### Selecting among crystals that contain hafnium by shear modulus

The aim is to find, among 12 crystals that contain hafnium, a crystal whose shear modulus comes to 50.8 GPa within 4.0 GPa. The shear modulus of one candidate at a time is calculated with PET-OMat-S in UPET.

Values of the volume per atom for all candidates, taken from earlier calculations, appear in the following table.

| candidate | structure | volume per atom (Å³) |
|---|---|---|
| Zr3Hf3C2N2 | R-3 | 14.671 |
| HfVWC2 | R3m | 12.115 |
| Hf2NiPtSi4 | Pm | 15.030 |
| ZrHf2CN2 | I4/mmm | 12.133 |
| HfTaW2Si4 | Pm | 15.282 |
| Hf2TaNb2C5 | C2/m | 11.774 |
| Hf2Nb4B4C | C2 | 13.655 |
| HfTi2Te3 | P-62c | 22.267 |
| HfTiGa4 | Pmmm | 17.119 |
| HfNi2MoSi8 | P2/m | 15.102 |
| Zr3HfCN3 | R3m | 12.271 |
| HfMoCN | R3m | 11.165 |

In earlier results for crystals that contain hafnium, a lower shear modulus mostly appears together with a larger volume per atom, and the search used this relation to decide which candidates to calculate.

1. Calculating Zr3HfCN3 first yields a shear modulus of 142.0 GPa.
2. To bring the value down, the search turns to HfTaW2Si4, which has a larger volume per atom of 15.282 Å³. Its result is 95.2 GPa.
3. From a straight line through the previous two points, the target should correspond to a volume per atom of about 18.139 Å³. The candidate nearest to this is HfTiGa4, with 17.119 Å³, which gives 47.5 GPa.

That result matches the target of 50.8 GPa, so this crystal is the one that was sought.